# The minimum direct gap across crystals of space group Fd-3m: finding a match

In this exercise we look among 11 crystals of space group Fd-3m for one with a minimum direct gap of 1.688 eV, within 0.100 eV. The minimum direct gap is calculated for one candidate at a time with PBEsol in VASP.

For each candidate we already know the mean atomic mass, as listed below.

| candidate | mean atomic mass (u) |
|---|---|
| RbAlO2 | 36.1 |
| Si3N4 | 20.0 |
| Lu2Hf2O7 | 74.4 |
| CO2 | 14.7 |
| La2Si2O7 | 40.5 |
| Ca2Ta2O7 | 50.4 |
| Cd2Sb2O7 | 52.8 |
| Ca2Nb2O7 | 34.4 |
| SnSe2 | 92.2 |
| AgNbO3 | 49.8 |
| ScGaN2 | 35.7 |

For crystals of space group Fd-3m, earlier results suggest that a higher mean atomic mass mostly goes with a smaller minimum direct gap. This trend helps us decide which candidate to try next.

Our first choice is SnSe2. Its minimum direct gap is 0.358 eV.

Too low. A crystal with a lower mean atomic mass should bring us closer, so we try Cd2Sb2O7 with 52.8 u, which gives 0.690 eV.

Because the value is below the target, we look for a lower mean atomic mass and take ScGaN2 (35.7 u). Its result is 1.398 eV.

A straight line through the last two results puts the target at a mean atomic mass of about 28.7 u. Nearest remaining: Ca2Nb2O7 (34.4 u), which gives 1.677 eV.

This matches the target of 1.688 eV, so the search stops after four runs.